The objective was a volume per atom of 12.703 Å³ (tolerance 0.010 Å³) for Sc2RuBiO6 (R3), adjusted through the biaxial strain in the (0001) plane. Runs were done in VASP with PBE. No runs could be made outside the settings -1.5, -0.75, 0, +0.75 and +1.5 %.

The search started at 0 %, which gave 12.827 Å³. The last result was too high. The next setting, -1.5 %, was chosen on the side indicated by the fact that stretching a crystal usually gives it more volume. It gave 12.701 Å³. The tolerance was met, and the search ended here. Interpolated between the runs, exactly 12.703 Å³ would have been reached at about -1.476 %.